The aim is an in-plane stress of -7.2 GPa for HfSi2GeO8 (Imm2), with a tolerance of 0.9 GPa. The required biaxial strain in the (001) plane is located by a series of PBEsol calculations in VASP. The settings considered here are restricted to -2, -1, +1 and +2 %.

The first run, at +2 %, yields 7.2 GPa. It is known that more stretching needs more tensile stress. With the current value too high, the calculation was therefore repeated at -1 %, which yielded -4.3 GPa. A linear estimate from the last two runs places the target near -1.8 %. The closest setting available is -2 %, and it yields -8.9 GPa. No setting was found that meets the target. The results for -2 % and -1 %, which are adjacent, enclose -7.2 GPa, yet both lie outside the tolerance. The nearest value, -8.9 GPa, is obtained with -2 %, and a straight line between the two results reaches the target at roughly -1.6 %.